**Looking through crystals that contain gallium for a given minimum direct gap**

So here's the problem: of 14 crystals that contain gallium, which one has a minimum direct gap of 2.4 eV, to within 0.1 eV? We'll compute the minimum direct gap one candidate at a time, with HSE06@PBE in GPAW. We took the structures as relaxed with PBEsol and then ran the calculations on them. For each candidate the mean atomic mass is already available, as listed below.

```
candidate          mean atomic mass (u)
Al6GaInN8 (C2/m)                     29
YGa3In2N6 (P3m1)                     51
MgGa2Se2S2 (C2)                      55
AlGa5As6 (P31m)                      69
Ga4As3P (Cm)                         67
YGa4InN6 (Cm)                        47
GaAgO2 (P6_3/mmc)                    52
AlGa2In3P6 (P31m)                    58
GaTlTeSe (Fmmm)                     120
Al2GaInP4 (Cm)                       45
AlGa2P3 (Imm2)                       43
AlGa4InP6 (R3)                       51
GaInP2 (I-42d)                       62
YGa2BN4 (Pm)                         37
```

So for crystals that contain gallium, the earlier results suggest a rule: when the mean atomic mass is higher, the minimum direct gap is mostly smaller. We use that to pick candidates.

So we try Ga4As3P first, and the minimum direct gap is 1.5 eV. Too low. We go to a lower mean atomic mass and take YGa4InN6, whose mean atomic mass is 47 u. That gives 2.4 eV. That is within the tolerance, so this crystal is the one we were looking for, found after two runs.